Finding the strain along [110] under uniaxial stress that gives CuInS2 (I-42d) a target volume per atom

At which strain along [110] under uniaxial stress does the volume per atom of CuInS2 (I-42d) reach 20.789 Å³, within 0.010 Å³? Calculations with PBEsol in GPAW answer this. Calculations are available only at the following settings: -0.75, 0, +0.75 and +1.5 %.

Starting at 0 %, the run gives 20.813 Å³. So far the result is too high. It is known that stretching a crystal usually gives it more volume. The search therefore continues with -0.75 % and obtains 20.762 Å³. No available setting reaches the tolerance. The results for -0.75 % and 0 %, which are neighbours, lie on either side of the target of 20.789 Å³. Choosing the closer one gives 0 % with 20.813 Å³. On a straight line between them the target lies at about -0.35 %.